Screening crystals that contain caesium for a chosen band gap

The target is a band gap of 1.6 eV, within 0.2 eV. The candidates are 12 crystals that contain caesium. Each is calculated in turn with PBE0@PBE in GPAW 26.7.0. The crystal structures were relaxed beforehand with r2SCAN. The following table shows the mean atomic mass for each candidate. These values are known in advance.

| candidate | structure | mean atomic mass (u) |
|---|---|---|
| Cs2YAgCl6 | Fm-3m | 68 |
| Cs3Mg3Br7Cl2 | C2/m | 73 |
| CsCdAs3O6 | R3 | 51 |
| Cs2SnI4BrCl | I4mm | 112 |
| CsK2Bi | Heusler | 105 |
| Cs2O | R-3m | 94 |
| CsNaCl2 | Cmcm | 57 |
| Cs2Y2Hg2Se3S3 | Cm | 98 |
| CsAlS2 | C2/c | 56 |
| CsPbCl3 | cubic perovskite | 89 |
| CsAuBr3 | I4/mmm | 114 |
| CsTlCl3 | Fm-3m | 89 |

We limit the rule to crystals that contain caesium. For these, earlier results show that a higher mean atomic mass mostly means a smaller band gap. The next candidate is chosen accordingly. The first candidate is CsTlCl3. Its band gap comes out as 2.3 eV. The value is too high. We choose Cs2O, whose mean atomic mass is higher, at 94 u. It returns 3.0 eV. Cs2O did not behave as expected. Its value moved away from the target. The mean atomic mass alone does not decide the result. We continue. To bring the value down toward the target, a crystal with a higher mean atomic mass is chosen next: Cs2SnI4BrCl, at 112 u, which gives 2.0 eV. The result lies above the target. So we move to a higher mean atomic mass. CsAuBr3, with 114 u, gives 1.7 eV. This crystal is the one we were looking for. The search ends.